Which strain along [1-100] under uniaxial stress gives VWSe2S2 (P-6m2) a density of 7.08 g/cm³, within 0.01 g/cm³? Each run is a PBE+D3(BJ) calculation in VASP 6.6.1. The available settings are -2, -1, 0, +1 and +2 %, and no runs can be made at other values.

At 0 % the calculation gives 6.99 g/cm³. So far the result is too low. Because stretching a crystal usually lowers its density, the search moves to −2 %. The result there is 7.08 g/cm³. That is near enough to 7.08 g/cm³, so the search ends after two runs.